The question is which pressure brings the band gap of LaScAl2O6 (P4/mmm) to 2.075 eV, within 0.007 eV. It is answered by revPBE calculations carried out with GPAW. Before the calculations, the structures were relaxed using PBE. Runs are available at 0, 5, 10 and 15 GPa and at no intermediate or further settings.

The run at 0 GPa is the first and gives 1.986 eV.

With the first run at the edge of the range giving too low a value, the search could only move in one direction. 5 GPa was therefore used next and gave 2.027 eV.

The straight line through the two most recent results crosses the target at about 10.9 GPa. At 10 GPa, the nearest setting available, the result is 2.063 eV.

Since the value moved toward the target but did not reach it, the next run is at 15 GPa, further in the same direction. It gives 2.096 eV.

The target of 2.075 eV lies between the results for 10 GPa and 15 GPa, which are neighbouring settings, but neither result is within the tolerance. The closest is 10 GPa, with 2.063 eV. A straight line between the two results reaches the target at about 11.8 GPa.